**The density of Ta2NbN3 (P-62m) as a function of share of Ta replaced by V, with a search for a target value**

The question is which share of Ta replaced by V brings the density of Ta2NbN3 (P-62m) to 6.57 g/cm³ within 0.30 g/cm³. I calculate this with TPSS in VASP 6.6.1. My calculations cover 0, 25, 50, 75 and 100 % and nothing else.

At 25 %, the first result is 10.53 g/cm³.

Too high so far. Since a single run does not fix the direction, I run at 0 % as well and get 11.83 g/cm³.

I turn to the other side with 50 %, as the last step went the wrong way. This gives 9.24 g/cm³.

The last step helped but not enough, so I go on to 100 %, which gives 6.38 g/cm³.

With this, the search is done. The result is within the tolerance, and it took four runs.